The question was at which share of Na replaced by Li the lattice parameter b of NaNO2 (Imm2) would come to 5.48 Å, with a tolerance of 0.02 Å. Calculations with PBE in Quantum ESPRESSO 7.5 were used to answer it. Calculations were possible only at 0, 33.3, 66.7 and 100 %, so the search was restricted to these settings.

A first run was made at 100 %. It gave 5.15 Å. The opening run sat at one end of the range of settings, and its result was too low. That left settings on one side only, and the run at 66.7 % that followed gave 5.22 Å. The change was in the right direction but too small, so we went on to 0 % and obtained 5.47 Å. This result, 5.47 Å at 0 %, met the target, and the search was complete after three runs.